### Selecting one of the crystals that contain lanthanum by its band gap

Our task is to find, among 10 crystals that contain lanthanum, a crystal whose band gap equals 2.191 eV within 0.100 eV. Calculations with optB88-vdW in SIESTA are carried out for one candidate at a time.

The volume per atom of each candidate is known from earlier calculations and is listed in the following table.

```
candidate   structure  volume per atom (Å³)
LaScTa2O8          Cm                  13.4
LaTaO4           Cmmm                  15.0
LaNbO4           C2/c                  14.1
LaRuGe3          I4mm                  20.6
La3GaIn4       I4/mcm                  29.0
La2GaPd2As       Imm2                  23.5
RbLaS2           R-3m                  30.8
KLaHfTiO6          Pm                  13.1
La2In3Pt3        Amm2                  23.6
La2ScAlO6         R-3                  12.3
```

Among crystals that contain lanthanum, a larger volume per atom has mostly gone together with a smaller band gap in earlier results. We use this tendency to choose among the candidates.

The first calculation, for La3GaIn4, yields a band gap of 0.000 eV. The result falls short of the target. We therefore turn to LaRuGe3, whose volume per atom is smaller at 20.6 Å³, and obtain 0.000 eV. The value lies below the target, which points to a crystal with a smaller volume per atom. For La2ScAlO6, with 12.3 Å³, the result is 4.264 eV. Joining the last two results by a straight line, we expect the target at a volume per atom of roughly 16.3 Å³. Among the candidates left, LaTaO4 (15.0 Å³) is nearest, and its result is 2.232 eV. This crystal is therefore the one sought, and the search ends here.